### Effect of pressure on the density of CaLi2SiO4 (I-42m)

At what pressure does the density of CaLi2SiO4 (I-42m) come to 3.200 g/cm³, within 0.010 g/cm³? Calculations with PBEsol in the unnamed code answer this. The computed data cover only the settings 0, 2.5, 5, 7.5 and 10 GPa.

At 0 GPa the result is 2.983 g/cm³. The value so far is too low. Since pressure raises the density, the next run uses 2.5 GPa, which gives 3.060 g/cm³. By a straight line through the two latest runs, the target lies at about 7.0 GPa, so 7.5 GPa is next, giving 3.193 g/cm³. The result matches the target of 3.200 g/cm³ within the tolerance, so the search ends after three runs.